The task is to find which of 11 crystals of space group R3m has a Fermi velocity of 4.024 ×10⁵ m/s, to within 0.200 ×10⁵ m/s. We work through the candidates one by one. The calculations use PBE in FLEUR MaX-R8.1. The structures used here come from an earlier relaxation with PBEsol. The following table lists the mean atomic mass of the candidates, which is already known.

| candidate | mean atomic mass (u) |
|---|---|
| KTiSe2 | 61 |
| TaVCN | 64 |
| CuBiTe2 | 132 |
| TiMoC | 52 |
| KTiPCl | 38 |
| HfMoCN | 75 |
| HfNbCN | 74 |
| TiMoGe | 72 |
| NbPb2B | 130 |
| SiPbSb2 | 120 |
| ZrAgTeSe | 101 |

Among crystals of space group R3m, a higher mean atomic mass mostly goes with a higher Fermi velocity. This is known from earlier results. It guided my choice.

The first candidate is KTiPCl. Its Fermi velocity comes out as 0.980 ×10⁵ m/s. The result is below the target. The next candidate should have a higher mean atomic mass. We choose ZrAgTeSe, at 101 u. It gives 3.908 ×10⁵ m/s. This is within the tolerance. So this crystal is the one, found after two runs.